## Setting the band gap of ZnCdCl4 (single layer) through the choice of biaxial strain in its plane

Question: at which biaxial strain in its plane does the band gap of ZnCdCl4 (single layer) reach 3.977 eV, within 0.005 eV? We answer it with calculations using PW91 in Quantum ESPRESSO. Structure relaxation was done separately, with PBE. The available settings are 0, +0.5, +1 and +2 %. There are no runs at any other setting.

We start at 0 %. That gives 4.000 eV.

Too high at an extreme setting means the search can only move one way. The next run uses +1 % and returns 3.949 eV.

Draw a straight line through the last two points: it hits the target near +0.45 %. We take +0.5 %, the closest setting, and get 3.976 eV.

That meets the target of 3.977 eV within the tolerance, which ends the search.